Finding the share of Ge replaced by Si that gives Ge (diamond) the wanted transverse speed of sound

Using PET-OMAD-S in UPET 0.3.1, we looked for the share of Ge replaced by Si at which the transverse speed of sound of Ge (diamond) comes to 2.76 km/s, allowing a deviation of 0.05 km/s. The available runs are restricted to 0, 12.5, 50, 87.5 and 100 %, and intermediate settings were not computed.

The search began at 50 %, where the value is 3.43 km/s. Since the value is too high and one run cannot tell which way to go, we checked 0 % as well and found 2.73 km/s. The result falls within the tolerance, so no further runs are needed. In total the search took two runs. By interpolation between the runs, 2.76 km/s itself corresponds to about 2.1 %.